This problem asks for the biaxial strain in the (001) plane that brings the volume per atom of TaW2 (Fmmm) to 16.837 Å³, within 0.020 Å³. Each run is a PBE calculation in the unnamed plane-wave code. Only the settings -0.75, 0, +0.75 and +1.5 % are available for the runs.

A first run is made at 0 %. It gives 16.703 Å³. With the value too low, the choice of the next setting follows from physics: stretching a crystal usually gives it more volume. The run at +1.5 % gives 16.963 Å³. A straight line through the last two runs reaches the target at about +0.77 %. The nearest available setting is +0.75 %, which gives 16.835 Å³. This is within the tolerance, and the search ends here.